# Adjustment of the lattice parameter a of LuScAl2O6 (Pmma) by pressure

The aim is to determine the pressure for which LuScAl2O6 (Pmma) attains a lattice parameter a of 7.4910 Å, within a tolerance of 0.0050 Å. The calculations are carried out in VASP with PBE. Calculations are available only at the following settings: 0, 2, 4 and 6 GPa.

A first calculation at 6 GPa returns 7.3859 Å. So far the result is too low. It is known that pressure usually shortens the lattice parameters. The search therefore moves to 2 GPa, which yields 7.4548 Å. A linear estimate based on the last two results places the target near −0.1 GPa. The closest setting that can be used is 0 GPa, and it yields 7.4928 Å. This meets the target: at 0 GPa the value is 7.4928 Å, after three runs in total.